Our question concerns Cd4SeS3 (Amm2): for which strain along [010] under uniaxial stress is its volume per atom equal to 27.092 Å³, within a tolerance of 0.020 Å³? We answer it by calculation, using VASP 6.6.1 with PBE. It should be kept in mind that runs are possible at -1.5, 0, +1.5 and +3 % and at no other settings.

At 0 %, the calculated value is 26.992 Å³.

The value so far is too low. We know that stretching a crystal usually gives it more volume, so the next setting to try is +3 %. It gives 27.207 Å³.

The last two runs define a straight line, which crosses the target at approximately +1.4 %. At the nearest available setting, +1.5 %, we obtain 27.105 Å³.

This is within the tolerance of the target, so the search ends here after three runs.